Finding the biaxial strain in the (0001) plane that gives Li2NbBiO6 (R-3) a chosen mean nearest-neighbour distance

For Li2NbBiO6 (R-3), the aim is a mean nearest-neighbour distance of 2.040 Å, within 0.002 Å. The biaxial strain in the (0001) plane is varied, and each setting is calculated with SevenNet-0 in SevenNet 0.13.0. Calculations are available only at 0, +0.75, +1.5 and +2.25 %.

At 0 %, the first calculation gives 2.009 Å. Because stretching a crystal usually moves its atoms apart, the search can respond to a value that is too low in a definite way. It continues with +0.75 %. That run gives 2.023 Å. Drawing a straight line through the two latest points places the target near +1.66 %. The run is made at +1.5 %, the nearest available setting, and gives 2.033 Å. Fitting a straight line through the last two runs suggests about +2.03 %. At +2.25 %, the nearest available setting, the value is 2.039 Å. With this value the target is reached within the tolerance. The search is complete.